Screening of crystals that contain rubidium for a given volume per atom

The goal is a crystal with a volume per atom of 49.274 Å³, within 1.000 Å³. The candidates are 11 crystals that contain rubidium. We compute them one after another with PET-OMat-S in UPET. We list the candidates together with their known mean atomic masses.

```
candidate   structure  mean atomic mass (u)
Rb5AgSe3        P-62m                    86
Rb2TaCl6        Fm-3m                    63
Rb2InAgCl6      Fm-3m                    61
Rb5Sr2Bi3      I4/mmm                   123
RbKSr6          P-6m2                    81
RbKMg2F6       P4/mmm                    29
CsRbCdSnI6         Pm                   121
Rb2KFeF6        Fm-3m                    38
RbK3Na4Te4      P-43m                    67
RbVCl3       P6_3/mmc                    49
RbCa4AsO3       P-6m2                    41
```

Previous results on crystals that contain rubidium indicate that the volume per atom is mostly larger where the mean atomic mass is higher. The search relies on this trend. We compute CsRbCdSnI6 first and obtain 45.962 Å³. The result undershoots. A higher mean atomic mass should help, so we take Rb5Sr2Bi3 (123 u). It returns 49.371 Å³. The target, 49.274 Å³, is thus met by this crystal. In total the search took two runs.